At which pressure does the mean nearest-neighbour distance of InAuO (Cmme) come to 2.099 Å, to within 0.002 Å? Calculations with r2SCAN in GPAW 26.7.0 are used to find out. Only the settings 0, 3, 6, 9 and 12 GPa can be run.

Run 1 at 0 GPa gives 2.142 Å.

The current result is too high. Since pressure usually brings the atoms closer together, the next run uses 6 GPa, on the side this indicates. It gives 2.115 Å.

A linear estimate from the last two points puts the target near 9.6 GPa. The run at 9 GPa, the closest available setting, gives 2.107 Å.

A straight line through the last two runs reaches the target at about 12.0 GPa. The nearest available setting is 12 GPa, which gives 2.099 Å.

This meets the target of 2.099 Å within the tolerance, and the search stops here.